For GeS (Pnma), I searched for the strain along [001] under uniaxial stress that sets its uniaxial stress to -0.543 GPa, within 0.050 GPa, using rev-vdW-DF2 in VASP 6.6.1. I could only run the calculations at -2, -1, +1 and +2 %, so the answer has to come from those settings.

The first calculation, at +1 %, comes out at 0.221 GPa.

So far the value was too high. It is well established that more stretching needs more tensile stress, so the next setting to try was -2 %, and it gave -0.560 GPa.

This is within the tolerance, so the search is over.

Interpolated between the runs, the point of exactly -0.543 GPa comes at about -1.93 %.